The search seeks, among 11 crystals that contain boron, one with a Young's modulus of 508.0 GPa to within 20.0 GPa, calculating each candidate in turn with HSE06 in the unnamed code. Earlier calculations give the following formation energies for the candidates.

| candidate | structure | formation energy (eV/atom) |
|---|---|---|
| NiB | Cmcm | -0.2385 |
| VWB4 | Pmma | -0.4143 |
| TaVB4 | Pmma | -0.7341 |
| GaB2SbAs2 | P3m1 | 0.0521 |
| In3BN4 | P-43m | 0.0889 |
| TaNb3B4 | Pm-3m | -0.7480 |
| WB | I4_1/amd | -0.3893 |
| Al2B4Sb2As3P | Cm | -0.0111 |
| Ta3NbB4 | Pm-3m | -0.7671 |
| AlB2SbAsP | Cm | -0.0130 |
| Al2B4Sb2AsP3 | Cm | -0.0653 |

Earlier results for crystals that contain boron show that those with a higher formation energy mostly have a lower Young's modulus, which guides the choice of candidates.

Calculation begins with NiB, whose Young's modulus is 322.4 GPa. To raise the result, TaVB4, with a lower formation energy of -0.7341 eV/atom, is calculated next: 581.0 GPa. To lower the result, VWB4, with a higher formation energy of -0.4143 eV/atom, is calculated next: 494.1 GPa. This crystal is therefore the one sought, and the search ends.